At which share of Cr replaced by Mo does the density of Cr (bcc) come to 10.2 g/cm³, within 0.1 g/cm³? The question was answered with MACE-MPA-0 calculations carried out in MACE. Runs are available at 0, 25, 50, 75 and 100 % and at no other settings, which means the setting in question can only be one of these.

A first calculation at 25 % yields 8.1 g/cm³. The result falls short of the target, and a second point is needed to tell which way to move. At 75 %, the value is 9.6 g/cm³. Drawing a straight line through the two most recent points puts the target at roughly 95 %, and the run at 100 %, the nearest available setting, yields 10.2 g/cm³. That is close enough to 10.2 g/cm³ to fall within the tolerance, and no further runs were needed.